I want the biaxial strain in the (001) plane at which RuSi (P2_13) has a volume per atom of 12.90 Å³, to within 0.01 Å³. To find it, I run PBEsol calculations in VASP. Only the following settings can be computed: -2.25, -1.5, -0.75 and 0 %.

A first run at −1.5 % yields 12.73 Å³.

So far the value is too low. From physics, stretching a crystal usually gives it more volume. I therefore continue with 0 %, and the result is 12.90 Å³. This is within the tolerance, so the search ends here after two runs.